Which of 11 crystals of space group Cm has a Young's modulus of 392 GPa, within 10 GPa? We calculate the Young's modulus for one candidate at a time with PET-OMat-S in UPET.

Each candidate's mean nearest-neighbour distance has been calculated before, and the values are gathered here.

| candidate | mean nearest-neighbour distance (Å) |
|---|---|
| ZnCdHg3Te4Se | 2.736 |
| Al5AsP3N | 2.210 |
| TaNb5C2N4 | 2.115 |
| GaCdCuS3 | 2.344 |
| Al4Co3 | 2.416 |
| Si3Sn4Pb | 2.669 |
| Al3Ga2InAs5P | 2.466 |
| ZrHf2Ti2N5 | 2.184 |
| NiCu2Pt | 2.566 |
| MgZnCd4Te6 | 2.776 |
| ZrTaNbGa9 | 2.710 |

For crystals of space group Cm, a larger mean nearest-neighbour distance has mostly gone along with a lower Young's modulus in earlier results. That trend guides which candidate to try.

1. The first candidate is Si3Sn4Pb, with a Young's modulus of 66 GPa.
2. With the result below the target, we try ZrHf2Ti2N5, whose mean nearest-neighbour distance of 2.184 Å is smaller. Its result is 346 GPa.
3. That is too low, so we turn to a crystal with a smaller mean nearest-neighbour distance: TaNb5C2N4, whose mean nearest-neighbour distance is 2.115 Å. It gives 389 GPa.

This crystal fits the target of 392 GPa, which ends the search.